Aim: the pressure that brings the minimum direct gap of AlGa2N3 (P3m1) to 2.79 eV, within 0.02 eV. Method: PBEsol in Quantum ESPRESSO 7.5. My calculations are restricted to the settings 0, 4, 8, 12 and 16 GPa, so I cannot evaluate any value in between.

The first run, at 0 GPa, gives 2.34 eV. Because the starting setting was already at the edge of the range and its result was too low, the search can only move in one direction. I take 8 GPa and obtain 2.58 eV. From a straight line through the last two results, I expect the target near 15.0 GPa. At 16 GPa, the nearest setting I can use, the result is 2.79 eV. The result lies within the tolerance. I end the search after three runs.